What pressure brings the lattice parameter a of ZnSn4Se5 (I4/mmm) to 4.123 Å, within 0.006 Å? This was settled by calculations with PBEsol, using SIESTA. The answer has to be looked for among 0, 1.5, 3 and 6 GPa, since runs are possible at these settings only.

First, a run at 0 GPa was made, giving 4.190 Å.

Because the result so far was too high and pressure usually shortens the lattice parameters, 3 GPa was chosen next. It gave 4.119 Å.

The target of 4.123 Å is met within the tolerance, so no further runs were needed.